At which strain along [100] under uniaxial stress does the volume per atom of Si3Ge2SnN8 (C2/m) reach 9.850 Å³, within 0.010 Å³? This section answers the question with PBEsol calculations in the unnamed code. The runs can only be made at the following settings: 0, +1.2, +2.4 and +3.6 %.

The search begins with a run at +2.4 %, which gives 9.781 Å³.

At this point the value is too low. It is known that stretching a crystal usually gives it more volume, so the search moves to +3.6 %. The result there is 9.854 Å³.

This meets the tolerance, and the search finishes.

For exactly 9.850 Å³, interpolation between the runs gives a setting of about +3.53 %.